The mean nearest-neighbour distance of GaIn3N4 (P3m1) should reach 2.1039 Å within 0.0005 Å. The strain along [0001] under uniaxial stress is varied to find the point. Method: PBE, program: VASP. The available settings are -1.6, -0.8, 0, +0.8 and +1.6 %. No others can be run.

At 0 %, the first calculation gives 2.0979 Å. The value so far is too low. It is known that stretching a crystal usually moves its atoms apart. So the next setting is +0.8 %. It gives 2.1007 Å. The last two points on a straight line give about +1.71 % for the target. The run goes to +1.6 %, the nearest option, and gives 2.1037 Å. This is close enough. The search is complete after three runs.